# Dependence of the density of ZrMoN2 (P-3m1) on the biaxial strain in the (0001) plane

For ZrMoN2 (P-3m1), the biaxial strain in the (0001) plane is varied until the calculated density equals 8.58 g/cm³ within 0.03 g/cm³. All runs use PBE in VASP 6.6.1. Calculations are available only at the settings -4.5, -3, -1.5 and 0 %.

The first run, at 0 %, gives 7.99 g/cm³. The value so far is too low. Since stretching a crystal usually lowers its density, the next run used −1.5 %, which gave 8.18 g/cm³.

A straight line fitted to the previous two runs crosses the target at about −4.7 %. The next calculation uses the closest available setting, −4.5 %, and yields 8.57 g/cm³. This meets the target of 8.58 g/cm³ within the tolerance, and the search concludes after three runs.